The aim is to find, among 14 crystals of space group P4/mmm that contain yttrium, one with a volume per atom of 32.822 Å³ ± 0.500 Å³. Candidates are calculated one by one with PET-OMAD-S in UPET.

Known values of the mean atomic mass for all candidates:

| candidate | mean atomic mass (u) |
|---|---|
| Y2AsP | 71 |
| YGa5Co | 71 |
| Y6GaPbB2 | 83 |
| Y2GaInAs4 | 83 |
| KYNb2O6 | 41 |
| BaYCu2O5 | 48 |
| KYTi2O6 | 32 |
| LaY | 114 |
| YScGa2N4 | 41 |
| LaYN2 | 64 |
| Ca2YPC | 42 |
| YCd4SbO4 | 72 |
| Y2InPdSn4 | 109 |
| YAl2Ni | 50 |

Earlier data on crystals of space group P4/mmm that contain yttrium show a trend. A higher mean atomic mass mostly comes with a larger volume per atom.

The first candidate is BaYCu2O5. Its volume per atom comes out at 12.127 Å³. This is too low. A crystal with a higher mean atomic mass is next: LaY, with 114 u. It gives 32.566 Å³. This crystal matches the target. No further candidates are needed.